The question is which share of Sb replaced by Bi brings the lattice parameter a of Ga3InSb3P (R3m) to 8.585 Å, within 0.010 Å. Each run uses PET-OMAD-S in UPET. The search is limited to runs at 0, 33.3, 66.7 and 100 %.

The search starts at 0 % and gets 8.539 Å. The first run used the extreme setting and gave a value that is too low, so only settings on one side remain. The next is 33.3 %, which gives 8.588 Å.

That is close enough to 8.585 Å, within tolerance, so no further run is made. By interpolation, about 31.3 % would give exactly 8.585 Å.